**Adjusting the share of Ti replaced by Hf to reach a set lattice parameter a in TiO2 (I4_1/amd)**

To establish the share of Ti replaced by Hf that gives TiO2 (I4_1/amd) a lattice parameter a of 3.8159 Å (tolerance 0.0100 Å), a series of PBEsol calculations was performed with VASP. Runs are available at 0, 25, 50, 75 and 100 % and at no other settings.

The first calculation, at 75 %, gave 3.9203 Å. The result lies above the target. To establish the trend, a second point was calculated at 100 %, giving 3.9726 Å. The last two results, joined by a straight line, point to about 25 %. A calculation at the nearest available setting, 25 %, gave 3.8186 Å. The result is within the tolerance, and no further runs were needed. In total the search took three runs.

A complete record of these runs, given in the order in which they were performed, appears in the table below.

```
share replaced (%),a (Å)
75,3.9203
100,3.9726
25,3.8186
```